The strain normal to the plane of Nb5V2C3N4 (Imm2) depends on the biaxial strain in the (001) plane, and the task is to find the setting at which it equals 2.262 % within 0.200 %. All calculations use PBEsol in Quantum ESPRESSO. For this question, the available settings are -2.4, -1.2, +1.2 and +2.4 %. Runs at any setting in between cannot be made.

The initial run is made at +2.4 % and gives -1.784 %. So far the value is too low. Since a crystal that is stretched in a plane usually gets thinner across it, the next setting should lie on the side that corrects this, and -1.2 % was chosen. It gave 1.088 %. A linear estimate from the last two points puts the target at roughly -2.7 %. The next run is therefore made at -2.4 %, the nearest available setting, and gives 2.304 %. With this result the target of 2.262 % is met within the tolerance, and the search ends.